# Finding the biaxial strain in the (001) plane that gives CaSiO3 (cubic perovskite) the wanted volume per atom

At what biaxial strain in the (001) plane does the volume per atom of CaSiO3 (cubic perovskite) come to 8.847 Å³ (within 0.010 Å³)? To find out, we ran r2SCANh calculations in VASP. The available settings are -2.25, -1.5, -0.75 and 0 %, and no others can be run.

The first result, at 0 %, is 9.072 Å³. Running -0.75 % next gives 8.996 Å³. The choice of side comes from the fact that stretching a crystal usually gives it more volume, and the value before it was too high. From a straight line through the last two points, the target should be at roughly -2.22 %. At -2.25 %, the nearest setting, we get 8.851 Å³. That lands within the tolerance, so we are done after three runs.